A target mean nearest-neighbour distance among crystals of three elements

The search looks among 12 crystals of three elements for one with a mean nearest-neighbour distance of 2.818 Å, within 0.040 Å. Each candidate is calculated in turn with PBE in VASP. For all candidates, the mean atomic mass is known in advance. The values are as follows.

```
candidate  structure  mean atomic mass (u)
TiGa6W          C2/m                 81.26
GaIn2Sb3          Pm                110.77
Ge6SnPb           Pm                 95.21
MnPtGe      P6_3/mmc                107.55
FePdB2        Pmn2_1                 45.97
La2Al8Fe      P4/mmm                 49.96
LuYS3            R32                 72.01
TiNbSi4         Amm2                 42.19
CsP4F13          I-4                 27.99
VRuO4        P-42_1m                 36.00
Cd2SO         P4/mmm                 68.22
InPt6As       P4/mmm                170.03
```

Earlier results for crystals of three elements suggest a rule. A higher mean atomic mass mostly comes with a larger mean nearest-neighbour distance. Candidates were chosen with this in mind. The first calculation, for MnPtGe, gives 2.604 Å. This falls short of the target. GaIn2Sb3 is chosen next, since its mean atomic mass of 110.77 u is higher. The result is 2.772 Å. This is too low. A crystal with a higher mean atomic mass is next. This is InPt6As, with a mean atomic mass of 170.03 u. It gives 2.822 Å. The crystal meets the condition. The search took three runs.